Calculations with MACE-MPA-0+D3(BJ), performed in MACE, are used to find the pressure at which MgZnSe2 (P6_3mc) has a lattice parameter c of 13.4128 Å, allowing a deviation of 0.0300 Å. Calculations are available only at the settings 0, 2, 4 and 8 GPa.

At 2 GPa, the first calculation yields 13.2651 Å. The value so far is too low. Since pressure usually shortens the lattice parameters, the next run used 0 GPa, which gave 13.4186 Å. The target is met at 0 GPa, where the calculation gives 13.4186 Å. This took two runs.